Our task concerns TaWMo (Fmm2). We look for the biaxial strain in the (001) plane at which its density is 15.331 g/cm³, within 0.020 g/cm³. The calculations use PET-OMat-S and run in UPET. Only the following settings can be chosen for a run: -1.6, -0.8, 0, +0.8 and +1.6 %.

The first run is at +1.6 %. It gives 15.085 g/cm³.

The current value is too low. Here the physics helps, since stretching a crystal usually lowers its density. The next setting is therefore +0.8 %. It gives 15.206 g/cm³.

A linear estimate from the last two runs points to about -0.03 %. We cannot use that exact value. The closest setting is 0 %, and it gives 15.328 g/cm³.

This value lies within the tolerance. The search ends after three runs.